Among 16 films with (11-20) faces, we look for one with an electron affinity of 5.7 eV ± 0.1 eV. Candidates are calculated one by one with PBEsol in VASP.

From earlier calculations, the candidates have the following band gaps:

```
candidate           crystal structure             film  band gap (eV)
Ge4SnTe4Se(11-20)                 R3m            8.4 Å          0.531
Ga3Sb2P(11-20)                   P3m1            4.2 Å          1.218
Cd2AsBr(11-20)                   P3m1            4.4 Å          1.907
MgZn3CdSe5(11-20)                 R3m            4.1 Å          2.466
La2ZnNiO6(11-20)                  R-3            8.2 Å          0.417
GaBAs2(11-20)                     R3m            3.7 Å          1.365
In2CS(11-20)                      R3m            5.7 Å          0.434
Mg2Zn3Se2S3(11-20)                R3m            5.9 Å          2.629
Ge5Te2Se2S(11-20)                 R3m            4.0 Å          0.765
AlBN2(11-20)                      R3m            4.3 Å          0.987
CdHgTeS(11-20)                    R3m            6.6 Å          0.993
Zn2Cd2TeS3(11-20)                P3m1            6.1 Å          1.826
Al2GaSbAs2(11-20)                P3m1            8.3 Å          0.809
MgO(11-20)                   wurtzite           16.5 Å          3.163
SiC(11-20)                   wurtzite  9.2 Å, H-capped          2.678
Zn3Hg2SeS4(11-20)                 R3m            4.0 Å          2.060
```

The choice uses a trend from earlier results for films with (11-20) faces: where the band gap is larger, the electron affinity is mostly smaller.

For Ga3Sb2P(11-20), the first candidate, the electron affinity is 3.9 eV.

Too low, so next a crystal with a smaller band gap: In2CS(11-20), at 0.434 eV. It gives 4.4 eV.

To raise the result, the next crystal has a smaller band gap: La2ZnNiO6(11-20), 0.417 eV, giving 5.6 eV.

This crystal meets the target 5.7 eV, and the search ends.